Which pressure brings the density of Ti6AlSiC4 (P-6m2) to 4.45 g/cm³, within 0.01 g/cm³? Calculations with PBE in VASP 6.6.1 can answer this. Please keep in mind that only 0, 2, 4 and 8 GPa can be computed. Intermediate settings are not accessible.

At 0 GPa, the calculation gives 4.35 g/cm³.

Because pressure raises the density, and the current value is too low, the appropriate next step is 4 GPa. The run there gives 4.45 g/cm³. This agrees with 4.45 g/cm³ within the tolerance, so no further runs are needed.